# Finding a crystal with a set elastic constant C11 among crystals that contain cobalt

Out of 13 crystals that contain cobalt, we want the one with an elastic constant C11 of 201.3 GPa within 8.0 GPa. The elastic constant C11 comes from PET-OMat-S calculations in UPET 0.3.1, done candidate by candidate.

From earlier calculations we already know the volume per atom of every candidate. Here they are:

| candidate | volume per atom (Å³) |
|---|---|
| Al5Co (R-3c) | 14.6 |
| Al4CoRh (R-3m) | 16.0 |
| Mn3Al2Co6Sb (P-3m1) | 12.2 |
| CoNiPdPt (P4mm) | 13.3 |
| Fe2Co3Cu3 (P-4m2) | 11.4 |
| TaCo6W (P-6m2) | 11.8 |
| Co3W3SiGe2 (P-62m) | 13.2 |
| ZnCo4Pb (P-6m2) | 13.6 |
| MnFe6CoPt2 (P4mm) | 12.4 |
| CoPd2Si6 (I4/mmm) | 15.0 |
| CoPdB2 (I-4m2) | 9.2 |
| TaCo4W (F-43m) | 12.3 |
| Al2Co (P-3m1) | 13.6 |

For crystals that contain cobalt, earlier results show an elastic constant C11 that is mostly lower where the volume per atom is larger. We let this guide which candidate to try.

First up is CoPd2Si6, with a result of 187.8 GPa. To bring the value up we choose a smaller volume per atom: Al5Co has 14.6 Å³ and gives 161.7 GPa. With Al5Co we went further from the target instead of closer. The volume per atom clearly does not decide everything, but we continue. Since we fell short, we look for a smaller volume per atom. ZnCo4Pb, at 13.6 Å³, gives 206.1 GPa. This is close enough to the target of 201.3 GPa, and the search ends with this crystal after three runs.